The task for InAlN2 (R-3m) is to find the biaxial strain in the (0001) plane that brings its density to 6.87 g/cm³, within 0.02 g/cm³, using PBEsol calculations in Quantum ESPRESSO. We can run at -1, 0, +1 and +2 %, with nothing in between.

A first run is made at 0 % and gives 6.76 g/cm³. Current result is too low, and stretching a crystal usually lowers its density. That points to -1 %, which comes out at 6.87 g/cm³. Close enough to 6.87 g/cm³. Done after two runs.